**Choosing the pressure at which MgZn2O3 (P3m1) attains a required lattice parameter a**

This section looks for the pressure at which the lattice parameter a of MgZn2O3 (P3m1) comes to 3.240 Å (to within 0.002 Å). The calculations use PBE in Quantum ESPRESSO. Runs are possible at 0, 2, 4 and 6 GPa and at no other settings.

At 0 GPa, the starting point, the result is 3.270 Å. The current value is too high. It is known that pressure usually shortens the lattice parameters, so the appropriate next step is 4 GPa, for which the value is 3.239 Å.

Since this is close enough to 3.240 Å, the search ends at this point. To reach 3.240 Å exactly, interpolation between the runs suggests a setting of about 3.87 GPa.